We have 10 crystals of space group C2/m that contain oxygen. We want one whose minimum direct gap is 2.7 eV, give or take 0.1 eV. The minimum direct gap comes from PBE+D3(BJ) calculations in Quantum ESPRESSO, one crystal after another. The atomic positions and cells were first relaxed with PBE.

Each candidate has a known mean atomic mass, as follows:

| candidate | mean atomic mass (u) |
|---|---|
| Bi4PClO4 | 97 |
| In2O3 | 56 |
| Bi4PIO4 | 106 |
| Lu2Si2O7 | 47 |
| Ga2O3 | 37 |
| Ga4GeO8 | 37 |
| Mg3Zn2O5 | 28 |
| Na2CO3 | 18 |
| Bi4PBrO4 | 101 |
| ZnSnO3 | 46 |

We use a trend from earlier results. In crystals of space group C2/m that contain oxygen, the minimum direct gap is mostly smaller when the mean atomic mass is higher. First candidate: Ga2O3. Result: 2.0 eV. This is too low. So the next crystal should have a lower mean atomic mass. We take Na2CO3, with mean atomic mass 18 u. It gives 3.9 eV. A straight line through the last two results reaches the target at a mean atomic mass near 30 u. The closest candidate still left is Mg3Zn2O5 (28 u), which gives 2.7 eV. This crystal meets the target of 2.7 eV. The search ends after three runs.